Setting the mean nearest-neighbour distance of Ba2SnPbO6 (P4/mmm) through the strain along [100] under uniaxial stress

The question here is at which strain along [100] under uniaxial stress the mean nearest-neighbour distance of Ba2SnPbO6 (P4/mmm) reaches 2.2497 Å, within 0.0006 Å. I answered it with PBEsol calculations in VASP 6.6.1. I should say that runs are possible at -1.5, -0.75, 0, +0.75 and +1.5 % and at nothing in between.

The first run was at +1.5 %, with a result of 2.2563 Å. Up to now the value is too high. It is known that stretching a crystal usually moves its atoms apart. Following that, the search moves on to 0 %, where the result is 2.2555 Å. That step went the right way but not far enough, so the next run was at -1.5 %, further on. It gave 2.2435 Å. Going by a straight line through the last two points, the target should be reached near -0.73 %. The nearest available setting, -0.75 %, gave 2.2495 Å. That meets the target within the tolerance, so there was no need to go further. In all, the search used four runs.